Candidates among crystals of four elements for a required band gap

The task is to find, among 8 crystals of four elements, one whose band gap equals 2.176 eV within 0.090 eV. Each candidate is calculated in turn with VASP at the PBEsol level.

In the following table, the mean nearest-neighbour distance known from earlier calculations is shown for each candidate.

```json
[
  {"candidate": "SrHfTa2O8", "structure": "Cm", "mean nearest-neighbour distance (Å)": 1.9787},
  {"candidate": "TiNbMo2Si4", "structure": "Pmm2", "mean nearest-neighbour distance (Å)": 2.5880},
  {"candidate": "LiNi3Cu3Sn", "structure": "Amm2", "mean nearest-neighbour distance (Å)": 2.5042},
  {"candidate": "GeSnSbCl", "structure": "Amm2", "mean nearest-neighbour distance (Å)": 2.8896},
  {"candidate": "Hf2SiGeO8", "structure": "C2/m", "mean nearest-neighbour distance (Å)": 1.8695},
  {"candidate": "Li2Ag2TeSe", "structure": "P4mm", "mean nearest-neighbour distance (Å)": 2.7303},
  {"candidate": "YAl2Ga3N6", "structure": "P3m1", "mean nearest-neighbour distance (Å)": 1.9478},
  {"candidate": "Eu4AgAuGe2", "structure": "P4/mmm", "mean nearest-neighbour distance (Å)": 3.1543}
]
```

Among crystals of four elements, those with a larger mean nearest-neighbour distance have mostly been found to have a smaller band gap. The choice is guided accordingly.

For LiNi3Cu3Sn, the first candidate, a band gap of 0.000 eV is calculated. The value falls short of the target. Next, YAl2Ga3N6 is chosen for its smaller mean nearest-neighbour distance (1.9478 Å), and 2.126 eV is obtained. The crystal looked for is thus identified, its result matching the target of 2.176 eV.